Target: a Fermi velocity of 4.238 ×10⁵ m/s, within 0.100 ×10⁵ m/s, among 9 crystals of the CdI2 type. Candidates are calculated one at a time with PBE+D3(BJ) in the unnamed plane-wave code.

Volume per atom from earlier calculations, by candidate:

| candidate | volume per atom (Å³) |
|---|---|
| TiS2 | 17.99 |
| NbO2 | 12.58 |
| MoS2 | 16.89 |
| GeSe2 | 22.22 |
| TiTe2 | 25.19 |
| FeSe2 | 17.78 |
| HfTe2 | 28.65 |
| CuCl2 | 19.70 |
| NbSe2 | 20.74 |

For crystals of the CdI2 type, earlier results indicate that volumes per atom and Fermi velocities mostly rise together. Candidates are chosen accordingly. The first candidate is FeSe2, with a Fermi velocity of 1.954 ×10⁵ m/s. That is too low. Next comes a crystal with a larger volume per atom: TiTe2, at 25.19 Å³. It gives 4.550 ×10⁵ m/s. Too high. Next is GeSe2, with the smaller volume per atom of 22.22 Å³, giving 3.306 ×10⁵ m/s. The search ended without a match. The results so far and the search rule place the wanted volume per atom between 22.22 Å³ and 25.19 Å³. No untried candidate falls in that range. The closest result was for TiTe2, at 4.550 ×10⁵ m/s.